# Which of the crystals of three elements has the wanted maximum atomic spin moment

This section searches 10 crystals of three elements for one with a maximum atomic spin moment of 4.79 μB. A deviation of 0.20 μB is allowed. Each candidate is calculated separately with PBE+U in VASP 6.6.1. We begin with known values. The following table gives the volume per atom of each candidate from earlier calculations.

| candidate | volume per atom (Å³) |
|---|---|
| MnPdO3 (Pmma) | 11.60 |
| GdPd2Ge (Pnma) | 18.94 |
| Mn3SnO7 (P2_1/m) | 11.36 |
| EuPd2As2 (P4/mmm) | 20.35 |
| EuZnSe2 (Pnma) | 26.34 |
| CrI2O7 (Cmcm) | 15.58 |
| V3MnF14 (C2/m) | 16.14 |
| V3Ge2O8 (P2_1/c) | 12.12 |
| Gd4Ir9Ge5 (R-3m) | 17.81 |
| V2SbO5 (I4_1/amd) | 14.31 |

The choice of candidate follows earlier results. For crystals of three elements, the volume per atom and the maximum atomic spin moment mostly rise together.

The first crystal to be calculated is EuPd2As2. It gives 6.72 μB. Since the value is too high, the search moves to a smaller volume per atom. The next candidate is V3MnF14, with 16.14 Å³. It gives 4.65 μB. The target of 4.79 μB is met within the tolerance. The search over crystals took two runs.